This search asks which of 11 films that contain phosphorus has an electron affinity of 4.67 eV, within 0.03 eV. We calculate the electron affinity with LDA in CP2K, one candidate at a time. We take the crystal structures from relaxations carried out with PBEsol. The table below shows the band gap of each candidate, as found in earlier calculations.

\begin{tabular}{lrrr}
\hline
candidate & crystal structure & film & band gap (eV) \\
\hline
Ga4InAs2P3(010) & Cm & 7.9 Å & 1.0 \\
NaLaCd4P4(100) & P2/m & 7.0 Å & 0.9 \\
AlIn2Sb2P(010) & Cm & 6.6 Å & 0.3 \\
Al2Ga2InP5(100) & I-4m2 & 3.9 Å & 1.7 \\
B2PN(11-20) & P3m1 & 5.8 Å & 0.8 \\
AlIn2P2N(11-20) & P3m1 & 5.8 Å & 0.6 \\
Al2Ga2SbP2Cl3(100) & – & 10 Å, Sb at the surface & 1.2 \\
Al4AsP3(11-20) & R3m & 9.8 Å & 0.8 \\
Ag3SnP7(010) & P2\_1/m & 16.5 Å & 0.2 \\
In3SbP2(100) & I-4m2 & 8.6 Å & 0.6 \\
AlB3As2P2(010) & Cm & 3.4 Å & 1.3 \\
\hline
\end{tabular}

Earlier results for films that contain phosphorus show that those with a larger band gap mostly have a smaller electron affinity. This guides the choice among the candidates.

Ga4InAs2P3(010) comes first and gives an electron affinity of 4.20 eV.

Since the value is too low, we move to a smaller band gap and calculate AlIn2P2N(11-20) (0.6 eV), which yields 4.72 eV.

Too high, so we choose B2PN(11-20), whose band gap is larger at 0.8 eV. Its result is 4.69 eV.

This crystal reaches the target of 4.67 eV within the tolerance, and the search stops.